## Which thickness of a film with (001) faces gives TiSi (Pnma) the wanted density of states near the Fermi level

The target was a density of states near the Fermi level of 1.19 states/eV per atom for TiSi (Pnma), within 0.03 states/eV per atom, reached by varying the thickness of a film with (001) faces. The calculations used PBEsol in SIESTA. Runs were possible only at 5, 9.9, 14.9 and 19.9 Å.

Run 1 was made at 14.9 Å and gave 0.68 states/eV per atom. One run below the target left the direction open, so the next was made at 19.9 Å. It gave 0.59 states/eV per atom. The value went the wrong way. The run at 9.9 Å, on the other side, gave 0.84 states/eV per atom. The value approached the target without reaching it, so 5 Å was tried next. It returned 1.21 states/eV per atom. That met the target of 1.19 states/eV per atom within the tolerance, which closed the search.